Screening crystals that contain copper by formation energy

This search goes through 13 crystals that contain copper to find one with a formation energy of -0.166 eV/atom within 0.040 eV/atom. Candidates are calculated one by one using MACE-MPA-0 in MACE 0.3.16. The table below lists the mean nearest-neighbour distance of each candidate, taken from earlier calculations.

\begin{tabular}{lrr}
\hline
candidate & structure & mean nearest-neighbour distance (Å) \\
\hline
Al3Cu & Cmmm & 2.71 \\
ZnCu2PbTe4 & Aem2 & 2.65 \\
CrCuWS4 & P2/m & 2.30 \\
Na3Cu5O4 & Cm & 1.97 \\
AlGaCu2O4 & P2/m & 1.90 \\
CuAg2Sn & Pm & 2.84 \\
ZrCu6W & Pmm2 & 2.58 \\
Al2CuRh & P4/mmm & 2.59 \\
TiCu2 & P6/mmm & 2.50 \\
Mg2Cu & P6\_222 & 2.70 \\
La2InCu & P4/mmm & 3.24 \\
CuAgSn2 & Pmm2 & 2.83 \\
ZrCu & R-3m & 2.82 \\
\hline
\end{tabular}

Earlier results for crystals that contain copper show that those with a larger mean nearest-neighbour distance mostly have a higher formation energy. We use this to guide the choice. Our first candidate, Al2CuRh, gives a formation energy of -0.657 eV/atom. We are below the target. The next crystal, CuAg2Sn, has a larger mean nearest-neighbour distance (2.84 Å) and gives 0.042 eV/atom. Fitting a straight line to the last two results gives a mean nearest-neighbour distance of about 2.77 Å. The best match left is ZrCu (2.82 Å), which comes out at 0.144 eV/atom. The result for ZrCu breaks the rule of thumb, a reminder that the mean nearest-neighbour distance is not the only factor. The search continues. Since the result is too high, the next candidate should have a smaller mean nearest-neighbour distance. We take ZnCu2PbTe4 (2.65 Å) and get -0.187 eV/atom. That matches the target within the tolerance, and the search ends with this crystal.